# The pressure that gives TiH2 (I4/mmm) a chosen Drude plasma energy

The question here is at which pressure the Drude plasma energy of TiH2 (I4/mmm) reaches 3.334 eV, within 0.010 eV. It is answered with PBEsol calculations in the unnamed plane-wave code. For this question the available runs cover 0, 2.5, 5 and 7.5 GPa only.

Starting at 0 GPa, the calculation gives 3.189 eV. The opening run sat at the end of the available range and fell short of the target. Only one direction is left to try, so 5 GPa follows, with a result of 3.306 eV. That moved toward the target without reaching it. Going further, to 7.5 GPa, gives 3.371 eV. No available setting reaches the target of 3.334 eV within the tolerance. It falls between the results of the neighbours 5 GPa and 7.5 GPa, of which 5 GPa, with 3.306 eV, is the closer. Joining the two results with a straight line puts the target at approximately 6.1 GPa.

The table that follows lists each of these runs in turn, in the order they were made.

<table>
<tr><th>pressure (GPa)</th><th>Drude plasma energy (eV)</th></tr>
<tr><td>0</td><td>3.189</td></tr>
<tr><td>5</td><td>3.306</td></tr>
<tr><td>7.5</td><td>3.371</td></tr>
</table>